### Finding a crystal with the required shear modulus among crystals that contain antimony

Find which of 14 crystals that contain antimony has a shear modulus within 1 GPa of 11 GPa. Each candidate is calculated in turn, using MACE-MPA-0 in MACE.

From earlier calculations, the mean nearest-neighbour distances of the candidates are as follows.

```
candidate,structure,mean nearest-neighbour distance (Å)
La4BiSbO4,P4/mmm,2.626
Ni3Sn2Sb2,C2/m,2.625
BaCd2SbP,P3m1,2.891
ReMo3Sb2S4,Pm,2.464
BiSb,P2_1/m,3.000
AlIn3SbN3,R3m,2.121
AlGa4InSb6,P3m1,2.695
Ga3InSb4,P-43m,2.717
Ga6BiSbAs4,Pmn2_1,2.541
GaIn3SbAs2P,Pm,2.572
Al2SbP,P-4m2,2.475
Fe2BSb,P2_1,2.166
ZnSiBiSb,I2_12_12_1,2.656
TlSb2,P6/mmm,3.252
```

We are guided by earlier results for crystals that contain antimony: where the mean nearest-neighbour distance is larger, the shear modulus is mostly lower.

The first candidate is TlSb2. Its shear modulus comes out at 9 GPa. Too low. We therefore take BiSb, whose mean nearest-neighbour distance is smaller (3.000 Å), and obtain 11 GPa. The result agrees with the target of 11 GPa within the tolerance, so this is the crystal sought.